For MgZnSe2 (R3m), the aim is an electron affinity of 4.013 eV, within 0.030 eV, and the quantity to be varied is the thickness of a film with (11-20) faces. The calculations were carried out at the LDA level in CP2K 2026.2. The crystal structures had previously been relaxed with PBE. Calculations are, however, available only at 4.1, 8.3, 12.4 and 16.6 Å, so the answer must be drawn from these settings alone.

At 12.4 Å, the calculation yields 4.176 eV. The result lies above the target, but one run cannot indicate the direction to move. A second run at 16.6 Å gives 4.286 eV. The direction was wrong. A run at 4.1 Å, on the opposite side, gives 3.596 eV. As the target is bracketed by 4.1 Å and 12.4 Å, the next point is taken at 8.3 Å, within that interval, giving 4.010 eV. The target of 4.013 eV is thereby met to within the tolerance, and the search stops here.

A complete record of the runs, in the order made, is given in the table below.

```
thickness (Å),electron affinity (eV)
12.4,4.176
16.6,4.286
4.1,3.596
8.3,4.010
```